At which biaxial strain in the (0001) plane does the volume per atom of MnTl4SnF12 (R-3m) reach 17.26 Å³, within 0.01 Å³? Calculations with PBEsol in VASP 6.6.1 answer this. Only the values -1, -0.5, 0, +0.5 and +1 % can be sampled in the calculations.

The first run, at 0 %, gives 17.19 Å³. The last value was too low. It is known that stretching a crystal usually gives it more volume. This points to +1 % as the next setting. The run gave 17.33 Å³. A straight line through the last two runs reaches the target at about +0.50 %. The nearest available setting is +0.5 %, which gives 17.26 Å³. This is within the tolerance of the target. The search ends here.